This brief seeks the share of Ge replaced by Si that brings the density of GeS2 (P4_2/nmc) to 2.53 g/cm³ within 0.05 g/cm³, using rVV10 in the unnamed code. No settings other than 0, 25, 50, 75 and 100 % are available for calculation.

The search starts at 50 %, which gives 2.88 g/cm³. The value is too high. With only one run the direction is unknown, so a second run follows at 0 %, giving 3.33 g/cm³. The straight line through the two most recent runs meets the target at about 89 %. At 100 %, the nearest setting, the result is 2.40 g/cm³. A linear estimate from the last two runs puts the target near 86 %. The closest setting available, 75 %, gives 2.64 g/cm³. No available setting gives 2.53 g/cm³ within the tolerance. The neighbouring settings 75 % and 100 % bracket it, and 75 % is the closer, with 2.64 g/cm³. On a straight line between them, the target is reached at about 86 %.